We want the change in volume per atom of GaN (wurtzite) to be −5.644 %, within 0.200 %, and vary the pressure to get there. The calculations use AM05 in VASP. The available settings are 3, 6, 9 and 12 GPa. Runs at other values are not possible.

We start at 6 GPa and obtain −2.966 %.
The value is above the target. With a single point the direction is not yet known, so we try 3 GPa next and get −1.542 %.
The linear estimate from the last two runs is about 11.6 GPa. The nearest setting that can be used is 12 GPa. It gives −5.528 %.
With −5.528 % at 12 GPa, the target is met. In total three runs were made.